### A step-by-step screen of crystals of space group P-6 for a wanted density

In this example we have 13 crystals of space group P-6 and want to find one whose density is 8.3 g/cm³, within 0.2 g/cm³. The density is calculated for one candidate at a time, using PET-OMAD-S in UPET 0.3.1.

For each candidate the mean atomic mass is known in advance, as the following table shows.

```
candidate,mean atomic mass (u)
Hf3Sn3N8,71.7
Ag3Pb3AsP2,120.2
Ta2VN3,75.8
Ta2WN3,98.0
Hf3Si3N8,52.3
TaVMoP3,70.1
NbVC2,42.0
NbVN2,43.0
NaY3TeSeS3,65.8
Pd6SiGe2,90.2
Ta3V2WC6,75.1
TiTaN2,64.2
Hf3Ge3N8,61.8
```

To choose among the candidates, we rely on earlier results for crystals of space group P-6. In those, a higher mean atomic mass has mostly been accompanied by a higher density.

A first calculation for NaY3TeSeS3 gives 2.9 g/cm³. The result is too low. Following our rule, we turn to Ta2WN3, which has a higher mean atomic mass of 98.0 u, and obtain 14.7 g/cm³. From a linear estimate based on the last two results, the target lies at a mean atomic mass of about 80.5 u. Among those left, Ta2VN3 is nearest (75.8 u) and gives 12.0 g/cm³. Since the result is too high, the next candidate should have a lower mean atomic mass. TaVMoP3, at 70.1 u, gives 8.2 g/cm³. That is close enough to 8.3 g/cm³, which makes this crystal the one we wanted. We needed four runs to find it.